The aim is to find the biaxial strain in the (0001) plane at which the basal-plane product of resistivity and mean free path of PdTe2 (CdI2 type) reaches 11.56 ×10⁻¹⁶ Ω m², within 0.06 ×10⁻¹⁶ Ω m². This is determined by calculations with PBEsol in GPAW 26.7.0. The runs are restricted to the settings -0.8, 0, +0.8 and +1.6 %.

At 0 %, the first calculation yielded 11.93 ×10⁻¹⁶ Ω m². Being above the target, this value calls for a second run to show which way to go. At −0.8 %, 12.63 ×10⁻¹⁶ Ω m² was obtained. The step was in the wrong direction. A run at +0.8 %, on the other side, resulted in 11.53 ×10⁻¹⁶ Ω m². With this result inside the tolerance, the search was concluded after three runs.